# Finding the strain along [1-100] under uniaxial stress that gives WMo3Se8 (P-6m2) a chosen volume per atom

The volume per atom of WMo3Se8 (P-6m2) is to be brought to 19.67 Å³, within 0.01 Å³, by a suitable choice of strain along [1-100] under uniaxial stress. The calculations use GFN1-xTB in tblite. Calculations can be run only at the settings -1, -0.5, 0, +0.5 and +1 %, so the answer has to be taken from among these values.

The search starts at 0 %, with a result of 19.74 Å³.

It is known that stretching a crystal usually gives it more volume. As the value obtained so far is too high, the search moves to -0.5 %, and the result there is 19.68 Å³.

This is within the tolerance of the target, so the search ends after two runs.